At which biaxial strain in the (100) plane does the mean nearest-neighbour distance of Si2GeO6 (C222) reach 1.6080 Å, within 0.0010 Å? Calculations with rigid-ion Morse in LAMMPS 22 Jul 2025 answer this. Only the settings -3, -1.5, 0, +1.5 and +3 % are available for calculation.

At +1.5 %, the calculation returns 1.6222 Å.

The current value is too high. It is known that stretching a crystal usually moves its atoms apart, so the search shifts to -1.5 % and finds 1.6081 Å. The value falls inside the tolerance around the target, which ends the search after two runs.